Which of 10 tin-doped crystals has a substitution energy of 10.1 eV, within 0.2 eV? I calculate the substitution energy with PBEsol in VASP, one candidate at a time.

Here is the change in volume per atom of each candidate, as known from previous calculations.

```
candidate	crystal structure	defect	change in volume (%)
Ti4CN	Cmmm	Sn-doped, cell of 24 atoms	1.7
ScAl3In2N6	P3m1	Sn-doped, cell of 36 atoms	0.0
Li6Tl5Cd	P3m1	Sn-doped, cell of 36 atoms	-0.2
C	Ia-3	Sn-doped, cell of 32 atoms	9.4
AlInAs2	P-4m2	Sn-doped, cell of 32 atoms	1.6
GaCuSe2	P3m1	Sn-doped, cell of 36 atoms	0.9
Sc4AlN5	I4/m	Sn-doped, cell of 30 atoms	0.3
Al4As3P	R3m	Sn-doped, +3% biaxial strain in the (0001) plane, cell of 32 atoms	0.2
AlGa2As2N	Imm2	Sn-doped, cell of 30 atoms	2.1
Rh	fcc	Sn-doped, cell of 27 atoms	1.5
```

I choose the candidates using a trend from earlier results: among tin-doped crystals, the substitution energy is mostly higher where the change in volume per atom is larger.

1. For Sn-doped ScAl3In2N6, the first candidate, I get a substitution energy of 0.4 eV.
2. Too low. The next candidate should have a larger change in volume per atom, so I pick Sn-doped C (9.4 %), which gives 10.1 eV.

That fits 10.1 eV within the tolerance, and the search ends after two runs.